**Search among crystals of space group Cmc2_1 for a specified formation energy**

We sought, among 12 crystals of space group Cmc2_1, a crystal with a formation energy of -1.37 eV/atom, within 0.10 eV/atom. The formation energy was calculated for one candidate at a time with MACE-MPA-0+D3(BJ) in MACE. The following table gives the known mean atomic mass for every candidate.

| candidate | mean atomic mass (u) |
|---|---|
| Cs2S3 | 72 |
| Zn2CdO3 | 49 |
| In3SbAs2 | 103 |
| Li2SnS3 | 38 |
| TaAlO4 | 45 |
| Zn2CdSe3 | 80 |
| Cd3Se2S | 88 |
| Zn2CdTe3 | 104 |
| Zn2CdS3 | 57 |
| In3As2P | 88 |
| Ti2N2O | 28 |
| HfSiO4 | 45 |

The choice of the next candidate draws on earlier results for crystals of space group Cmc2_1, in which a higher mean atomic mass was mostly accompanied by a higher formation energy. The calculation for Zn2CdS3, the first candidate, gives -0.80 eV/atom. This is too high, so a crystal with a lower mean atomic mass was chosen next: HfSiO4, with a mean atomic mass of 45 u. It gives -3.15 eV/atom. The last two results, connected by a straight line, point to a mean atomic mass of around 54 u. Of those remaining, Zn2CdO3 lies nearest at 49 u and yields -1.44 eV/atom. This is the crystal sought, identified after three runs.